Question: at which strain along [001] under uniaxial stress does the transverse strain of MnCoNi3Pd3 (P-4m2) reach -0.566 %, within 0.080 %? We answer this with SevenNet-l3i5 calculations in SevenNet. Runs are only possible at -2, -1, +1 and +2 %.

At +2 %, the first calculation gives -0.791 %.
The last result is too low. The relevant physics is that a crystal that is stretched in one direction usually shrinks across it. +1 % lies on the side this suggests. Its result is -0.404 %.
No setting reaches the target of -0.566 %. The results for +1 % and +2 % lie on either side of it. Neither is within the tolerance. The closest is +1 %, with -0.404 %. A straight line between the two results reaches the target at about +1.4 %.